# Target band gap within crystals that contain magnesium

The task is to find, among 11 crystals that contain magnesium, one whose band gap is 1.922 eV within 0.100 eV. Calculations use r2SCAN in the unnamed plane-wave code, one crystal at a time. The formation energy of each candidate, known from earlier calculations:

```
candidate    structure  formation energy (eV/atom)
MgScTlAg         F-43m                       -0.28
MgZnAlCuTe4        I-4                       -0.60
MgZn3SiSnO8        R3m                       -2.08
MgHgTe2           P3m1                       -0.62
LiLa2MgAg4      P4/mmm                       -0.21
MgNb2O6           C2/m                       -2.92
CaMgSi2P4          I-4                       -0.61
MgSnO3            Cmcm                       -2.16
MgCdGe2P4          I-4                       -0.29
MgZn5Te6          Pmm2                       -0.64
MgZn5Se6          Pmm2                       -0.94
```

Guide for crystals that contain magnesium, from earlier results: a higher formation energy mostly comes with a smaller band gap.

1. The first candidate is MgHgTe2. Its band gap comes out at 0.617 eV.
2. To bring the value up, MgZn3SiSnO8 follows, whose formation energy of -2.08 eV/atom is lower. Result: 2.296 eV.
3. That is too high, so a crystal with a higher formation energy is next: MgZn5Se6, at -0.94 eV/atom. It gives 2.036 eV.
4. Too high. Next comes MgZn5Te6, with a higher formation energy of -0.64 eV/atom, giving 1.899 eV.

With this result the search is complete: this crystal meets 1.922 eV.